Target: a mean nearest-neighbour distance of 2.5472 Å for AlInBiAs (Pmm2), within 0.0020 Å. Setting: share of As replaced by P. Method: PBEsol in VASP 6.6.1. Calculations are available only at 0, 25, 50, 75 and 100 %.

At 0 %, the result is 2.6107 Å. The search began at an end of the available settings. That result exceeds the target. The next candidate is 25 %, on the only side left. It yields 2.5833 Å. A straight line through the last two points meets the target near 58 %. We take 50 %, the nearest setting, which gives 2.5599 Å.

A straight line through the last two runs reaches the target at about 64 %. The nearest available setting is 75 %. It gives 2.5513 Å. The change was in the right direction but too small. We go further, to 100 %, and obtain 2.5462 Å. The result lies within the tolerance. The search ends after five runs.